**Search among point defects in crystals that contain arsenic for a target change in volume per atom**

Calculations with PBEsol in GPAW 26.7.0 are made for one candidate at a time to find which of 13 point defects in crystals that contain arsenic has a change in volume per atom of -1.1 % to within 0.1 %.

Table of distances to the site's neighbours for all candidates, taken from earlier calculations:

```
candidate	crystal structure	defect	mean distance to neighbours (Å)
Ga3Sb2As	I-4m2	Si-doped, cell of 30 atoms	2.44
AlGa2As3	I-4m2	6.67% Ge, −1.2% biaxial strain in the (001) plane	2.43
BAs	zinc blende	S-doped, cell of 32 atoms	2.00
AlGa4As5	R3m	Sn-doped, cell of 30 atoms	2.63
Sc2ZrAs2Se2	Pmmm	25% Sn, +4.5% biaxial strain in the (010) plane	2.90
In8Sb3As2P3	Pm	12.5% Pb	2.83
Cs2SiAs2	Ibam	12.5% Sn	2.63
SrGa2As2	P2/m	12.5% Zn	2.47
AlIn2Sb2As	P3m1	12.5% Cd	2.67
Al2In2AsP3	Pm	Si-doped, cell of 32 atoms	2.48
In3As2P	P3m1	S-doped, cell of 24 atoms	2.65
MgGa2SnAs4	I-42m	Ge-doped, cell of 32 atoms	2.51
Al3Ga3Sb4As2	Cm	25% Sn	2.62
```

Guiding rule, from earlier results for point defects in crystals that contain arsenic: the distance to the site's neighbours and the change in volume per atom mostly rise together, so a larger distance to the site's neighbours points to a larger change in volume per atom.

First candidate: Sc2ZrAs2Se2 with 25% Sn. Calculated change in volume per atom: 0.6 %. The value exceeds the target. Next is Al3Ga3Sb4As2 with 25% Sn, which has a smaller distance to the site's neighbours (2.62 Å). Result: 0.0 %. This is too high, so a crystal with a smaller distance to the site's neighbours is next: AlGa2As3 with 6.67% Ge, with 2.43 Å. It gives 0.3 %. The value for AlGa2As3 with 6.67% Ge went the wrong way, which shows that distance to the site's neighbours is not all that counts. The search proceeds. Since the result is above target, S-doped BAs is chosen for its smaller distance to the site's neighbours of 2.00 Å. It gives -1.1 %. That matches the target of -1.1 %, so this crystal is the one sought. The search is complete after four runs.